For AlGa2BN4 (Pm), the aim is a density of 5.19 g/cm³, within 0.01 g/cm³. The question is what biaxial strain in the (001) plane gets there, and PBEsol calculations in VASP 6.6.1 answer it. Here the choice is restricted: a run can be set up at -3, -2, -1 and 0 %, but nowhere else.

To begin with, a calculation at 0 % yields 5.03 g/cm³.

It is well established that stretching a crystal usually lowers its density. Given that the current value is too low, -2 % is the natural next choice, and it yields 5.19 g/cm³. This lands close enough to the target of 5.19 g/cm³, and the search stops there.